For TiO2 (I4_1/amd), the thickness of a film with (101) faces is to be found at which the band gap equals 4.46 eV to within 0.04 eV. The question is answered by calculations with HSE12s, using the unnamed plane-wave code. Prior to these calculations, all structures were relaxed with HSE06. No settings other than 3.5, 7, 10.5 and 14 Å were considered in the calculations.

First, a run at 7 Å is performed, giving 4.81 eV.

As the value is too high and a single run gives no direction, a further run at 3.5 Å is required. It gives 5.20 eV.

The last step went the wrong way, so 10.5 Å, on the other side, is taken next. It gives 4.49 eV.

This value lies within the tolerance, so the search was concluded after three runs.

All runs described above are listed in the table below, in the order in which they were carried out.

```
thickness (Å)  band gap (eV)
7                       4.81
3.5                     5.20
10.5                    4.49
```